This study searches for the biaxial strain in the (0001) plane that brings the mean nearest-neighbour distance of C (P6_3/mmc) to 1.428 Å, to within 0.001 Å, using rev-vdW-DF2 calculations in Quantum ESPRESSO. Only the settings 0, +0.5, +1 and +1.5 % were available for the runs.

At 0 %, the first calculation gives a value of 1.425 Å. At this point the result is too low. It is known that stretching a crystal usually moves its atoms apart. This points the search toward +0.5 %, where the value is 1.432 Å. Both neighbouring settings, 0 % and +0.5 %, miss the tolerance, although the target of 1.428 Å lies between their results. The search therefore reports 0 % as the closest, with 1.425 Å. Interpolating linearly between the two results gives an estimate of about +0.21 %.